Which of 9 crystals of space group P4_2/nmc has a minimum direct gap of 6.5 eV, within 0.2 eV? The minimum direct gap is calculated with mBJ in VASP 6.6.1, one candidate at a time. Structures: relaxed with PBEsol before these calculations.

Already available for all candidates is the mean atomic mass:

```
candidate  mean atomic mass (u)
HfSe2                       112
NaGaH4                       16
ZrO2                         41
HfO2                         70
NaAlH4                        9
TiO2                         27
Zn3P2                        52
NaBH4                         6
ZrSe2                        83
```

The choice is guided by earlier results for crystals of space group P4_2/nmc: a higher mean atomic mass mostly means a smaller minimum direct gap.

ZrSe2 comes first and yields 0.9 eV. Too low, hence NaGaH4, with mean atomic mass 16 u, which is lower. It gives 6.1 eV. By a straight line through the last two results, the target lies at a mean atomic mass of about 11 u, so NaAlH4 (9 u) is next: 6.6 eV. So this crystal is the one sought.